The question is which of the 8 crystals of space group Pmmm that contain platinum reaches a Fermi velocity of 3.5 ×10⁵ m/s within 0.1 ×10⁵ m/s. Each candidate gets its own calculation with r2SCAN+rVV10 in VASP 6.6.1. All calculations start from structures relaxed with PBEsol. Known beforehand is the mean atomic mass of every candidate:

| candidate | mean atomic mass (u) |
|---|---|
| AlFePtRh | 95.2 |
| Fe2CoPt | 91.4 |
| FeNi2Pt | 92.1 |
| Fe2NiPt | 91.4 |
| Fe2PdPt | 103.3 |
| TiAlCoPt | 82.2 |
| CoNi2Pt | 92.8 |
| AlCo2Pt | 85.0 |

Among crystals of space group Pmmm that contain platinum, those with a higher mean atomic mass mostly have a higher Fermi velocity. Earlier results show this. The search uses it.

The search starts with AlCo2Pt, whose Fermi velocity is 2.8 ×10⁵ m/s. This is below the target. A candidate with a higher mean atomic mass is needed, and Fe2CoPt (91.4 u) is chosen. It gives 3.5 ×10⁵ m/s. This crystal is the one sought. No further candidates need checking.